**Minimum direct gap of crystals of three elements: screening for a target value**

Target: minimum direct gap of 2.69 eV, within 0.09 eV, among 11 crystals of three elements. Method PBEsol, program unnamed, one candidate per run. For reference, the volume per atom of each candidate, known from previous calculations, is tabulated here.

```
candidate,volume per atom (Å³)
Na2TeO3 (Pma2),15.779
Zn2HgS3 (P1),18.999
HfSnO4 (P-3m1),29.361
Sc2SnTe (I-42d),34.496
MgCd5S6 (P3m1),24.354
Sc2Zr2O7 (Fd-3m),11.872
Ba2SrO3 (Cmcm),18.747
ZnMoO4 (P2/c),10.815
GeC3O8 (C2),8.857
Th2TeN2 (I4/mmm),21.282
GaCuO2 (P6_3/mmc),10.896
```

In earlier results for crystals of three elements, the minimum direct gap is mostly smaller where the volume per atom is larger. This was taken as a guide for the search among crystals of three elements.

Starting with Sc2SnTe, a minimum direct gap of 0.31 eV is obtained.

Below target, hence a candidate with a smaller volume per atom: Na2TeO3 (volume per atom 15.779 Å³) gives 3.18 eV.

Linear estimate: volume per atom about 18.975 Å³. The closest remaining candidate is Zn2HgS3, at 18.999 Å³. Result: 1.01 eV.

A straight line through the last two results puts the target at a volume per atom of about 16.506 Å³. Of those left, Ba2SrO3 comes nearest (18.747 Å³) and gives 2.64 eV.

This matches the target within the tolerance, and the search ends with this crystal.